For 15 crystals of four elements, the aim was to find one with a shear modulus of 29.3 GPa, within 3.0 GPa. The shear modulus was obtained one candidate at a time, with SevenNet-0 in SevenNet. From earlier calculations, the following values of formation energy are available for the candidates:

| candidate | structure | formation energy (eV/atom) |
|---|---|---|
| Sc4AlInN6 | C2/m | -1.444 |
| Y3Sc2GaN6 | Cm | -1.479 |
| Si10GeSn4C | Cm | 0.217 |
| La2ScInO6 | R3 | -3.046 |
| LuYSc2O6 | R3 | -3.530 |
| Zn3In2GeO8 | Cm | -1.560 |
| BaNi2GeAs | C2/m | -0.615 |
| BaNbMnP2 | I-4m2 | -0.737 |
| Ti2SiGeO8 | I-4m2 | -2.500 |
| La2ScInO6 | P2_1/c | -3.065 |
| Li8GePbO8 | Amm2 | -1.808 |
| MgZn2CuO4 | P-42m | -1.463 |
| Pd3IrSi3Ge | Pm | -0.548 |
| TaNbSiC | R3m | -0.587 |
| Hf2GeSnO8 | P2/m | -2.593 |

Earlier results for crystals of four elements show that those with a higher formation energy mostly have a lower shear modulus, and this was used to guide the choice of candidates. First, Ti2SiGeO8 was calculated, with a result of 65.0 GPa. To bring the result down, BaNbMnP2 was taken next, as its formation energy of -0.737 eV/atom is higher. It gave 27.4 GPa. The target is met by BaNbMnP2, which gave 27.4 GPa. The search took two runs.